Question: which of 9 crystals that contain copper reaches an elastic constant C12 of 75.03 GPa, within 6.00 GPa? I compute candidates one by one using PBEsol in the unnamed code. Earlier calculations give the formation energy of each candidate:

```
candidate	structure	formation energy (eV/atom)
CuRuW2	I4/mmm	0.233
Cu2HgSiSe4	I-42m	-0.279
Al2CuPSe2	I-4m2	-0.585
NbCu6Mo	P4/mmm	0.202
AlCu2Ru	Heusler	-0.017
BeCu2GeTe4	I-4	-0.126
TiCu	P4/mmm	-0.063
CoCu	WC type	0.156
TaCu2	P6/mmm	0.013
```

For crystals that contain copper, earlier results show formation energy and elastic constant C12 mostly rising together: a higher formation energy usually means a higher elastic constant C12. I pick candidates accordingly. My first run is for BeCu2GeTe4. The elastic constant C12 is 46.90 GPa. Too low. I pick AlCu2Ru, with a higher formation energy of -0.017 eV/atom, and get 194.95 GPa. From a straight line through the two latest results, the target lies near a formation energy of -0.105 eV/atom. TiCu, with -0.063 eV/atom, is closest and gives 139.04 GPa. The search closes without a hit. Aiming at 75.03 GPa, I expected the wanted formation energy to fall between -0.126 eV/atom and -0.063 eV/atom, following the results so far and the search rule. No candidate left untried falls in that range. My closest result was 46.90 GPa, for BeCu2GeTe4.